Which of 15 crystals that contain nickel has a Debye temperature of 385.9 K, within 5.0 K? The Debye temperature is calculated with EAM in LAMMPS, one candidate at a time. Previously calculated volume per atom per candidate:

```
candidate    structure  volume per atom (Å³)
CoNiPt            I4mm                12.024
Co4NiPt2          C2/m                12.076
Fe5Ni            P-3m1                11.670
AlCoNi            P3m1                11.724
Fe3Co4Ni5         Pmm2                11.168
CoNiPt            Imm2                11.995
Ni2PdPt           C2/m                12.838
Fe2Co5NiPt8      I-42m                12.832
FeCo2Ni           P4mm                11.188
Co2NiCu           Imm2                11.266
Fe4Co2NiPd        Pmma                11.959
Fe2CoNi4Pd        Pmma                11.708
Co4NiCu5            Cm                11.495
Ni2PdPt           Pmm2                12.735
Co3NiCu2          C2/m                11.295
```

Past results for crystals that contain nickel: where the volume per atom is larger, the Debye temperature is mostly lower. Choosing candidates on that basis.

Started with Co3NiCu2. Its Debye temperature comes out at 407.4 K. Since the last result is too high, tried Co4NiCu5 (a larger volume per atom, 11.495 Å³) and got 388.4 K. Match found: this is the crystal that was looked for. Search closed.